**A chosen lattice parameter a for TaNb3P4 (Cm), reached by varying the share of Nb replaced by V**

The question is at what share of Nb replaced by V the lattice parameter a of TaNb3P4 (Cm) equals 11.36 Å, give or take 0.03 Å. Each run is a PBEsol calculation in VASP. The choice is limited to 0, 33.3, 66.7 and 100 %. Settings in between can't be run.

Run one is at 33.3 % and yields 11.57 Å.

The value is above the target. To see which way the setting acts, we try 0 % and get 11.76 Å.

A linear estimate from the last two points puts the target near 70 %. We run the closest available setting, 66.7 %, and get 11.37 Å.

That matches 11.36 Å within the tolerance, so no more runs are needed.